## Volume per atom of Ti (hcp) tuned by biaxial strain in the plane normal to [001]

Calculations with PBE in the unnamed code were used to find the biaxial strain in the plane normal to [001] that brought the volume per atom of Ti (hcp) to 17.36 Å³, within 0.03 Å³. Only the settings -2.2, -0.32, 0 and +4.06 % were available for runs.

The first run, at 0 %, gave 17.42 Å³. So far the result was too high. It is known that stretching a crystal usually gives it more volume. On that basis -0.32 % was chosen next. It gave 17.35 Å³. The search ended here, since the result was inside the tolerance. Total: two runs. Interpolating between runs, exactly 17.36 Å³ would have been reached at about -0.274 %.